# Step by step: screening crystals that contain tellurium for their band gap

Here we search 11 crystals that contain tellurium for one with a band gap of 1.898 eV, with a tolerance of 0.100 eV. Each step is a TPSS calculation in VASP for a single candidate. From earlier calculations, we already know the formation energy of each candidate. They are listed here.

| candidate | formation energy (eV/atom) |
|---|---|
| Hf2TeN2 (P-3m1) | −1.49 |
| Li3NbTe2S2 (Cmm2) | −0.92 |
| MgPb2TeO6 (Fm-3m) | −1.55 |
| Zn4TeSe2O (P-42m) | −0.65 |
| Zn4TeSe3 (P-43m) | −0.59 |
| Mg3Te2Se (Imm2) | −1.05 |
| MgHgTeSe (R3m) | −0.64 |
| Al2TeSe (P4/mmm) | 0.00 |
| Ge5Te3Se2 (R-3m) | −0.15 |
| CdTe (wurtzite) | −0.41 |
| CsLiTe (P4/nmm) | −1.14 |

A useful pattern from earlier results: among crystals that contain tellurium, a higher formation energy mostly comes with a smaller band gap. We will use this as a guide.

Our first calculation is for Zn4TeSe3, with a result of 1.178 eV.

The result is below the target. Following the rule of thumb, we move to a lower formation energy and choose Li3NbTe2S2 (−0.92 eV/atom), which gives 1.876 eV.

This lies within the tolerance, so the search ends with this crystal.